Target: a uniaxial stress of 3.2 GPa for GaAlN2 (R3m), to within 0.3 GPa. Variable: strain along [1-100] under uniaxial stress. Calculations: PBEsol, VASP. Calculations are available only at -1, -0.5, +0.5 and +1 %.

At -0.5 %, the calculation yields -1.5 GPa. It is known that more stretching needs more tensile stress. As the value so far is too low, the search continued with +1 %. The result was 3.0 GPa. This is within the tolerance of the target, and the search ends.